A target density of 5.045 g/cm³ for Y2Al2SiGe (Amm2), within 0.040 g/cm³, is approached by varying the pressure, with each run computed using PET-OMAD-S in UPET 0.3.1. Runs could be performed at 0, 4, 8 and 16 GPa only.

At 0 GPa, a value of 4.727 g/cm³ is obtained. The current value was too low. Given that pressure raises the density, a run at 8 GPa was carried out, and 5.118 g/cm³ was found. With the target enclosed by the results at 0 GPa and 8 GPa, the next calculation is made at 4 GPa, between the two, and gives 4.934 g/cm³. No setting meets the tolerance. The neighbouring settings 4 GPa and 8 GPa give results either side of the target of 5.045 g/cm³, but neither lies close enough. The nearer is 8 GPa, with 5.118 g/cm³, and a straight line between the two results reaches 5.045 g/cm³ at about 6.4 GPa.